We need the biaxial strain in the (0001) plane that brings the density of HfSnS4 (P-3m1) to 5.38 g/cm³, within 0.01 g/cm³. Runs are made with LDA in GPAW. We can run at -1.2, 0, +1.2 and +2.4 % and at no other setting.

Start at 0 %. Result: 5.56 g/cm³. It is known that stretching a crystal usually lowers its density. The value is too high, so +1.2 % is the next setting. It gives 5.47 g/cm³.

A straight line through the last two runs reaches the target at about +2.4 %. The nearest available setting is +2.4 %. It gives 5.38 g/cm³. The result is close enough to 5.38 g/cm³. The search ends here, after three runs.

Run log, in chronological order:

| strain (%) | density (g/cm³) |
|---|---|
| 0 | 5.56 |
| 1.2 | 5.47 |
| 2.4 | 5.38 |